### Searching among crystals of space group P4/mmm for a prescribed elastic constant C12

Using PET-OMAD-S in UPET, we calculate the elastic constant C12 of 10 crystals of space group P4/mmm in sequence until one reaches 189.45 GPa within 9.00 GPa. The candidates and their mean nearest-neighbour distance, as obtained in earlier calculations, are:

| candidate | mean nearest-neighbour distance (Å) |
|---|---|
| Hf3Pd5 | 2.7609 |
| KSn2PCl6 | 2.8519 |
| TaCo2Rh | 2.5972 |
| Hf2CN | 2.2753 |
| AlGaRu2 | 2.5806 |
| AuPt | 2.8087 |
| W2SiC | 2.3385 |
| Ti3Pd5 | 2.6427 |
| AlGaBi2 | 3.2194 |
| HfNb2N3 | 2.1684 |

Earlier results for crystals of space group P4/mmm show that a larger mean nearest-neighbour distance mostly goes with a lower elastic constant C12, which guides the choice of candidates.

The first candidate is KSn2PCl6, with an elastic constant C12 of 1.93 GPa. Since the value lies below the target, we choose HfNb2N3, a crystal with a smaller mean nearest-neighbour distance (2.1684 Å). It returns 273.85 GPa. A straight line through the last two results puts the target at a mean nearest-neighbour distance of about 2.3805 Å. Of the remaining candidates, W2SiC comes nearest (2.3385 Å) and gives 308.97 GPa. Contrary to the expected trend, W2SiC moves the result away from the target. The mean nearest-neighbour distance is clearly not the whole story. To lower the result, the search moves to a larger mean nearest-neighbour distance with Hf3Pd5 (2.7609 Å), which gives 163.89 GPa. Linear estimation gives a mean nearest-neighbour distance of about 2.6865 Å for the target. Among the candidates left, Ti3Pd5 lies nearest at 2.6427 Å, and its result is 192.56 GPa. This crystal meets the target of 189.45 GPa within the tolerance, so the search stops here.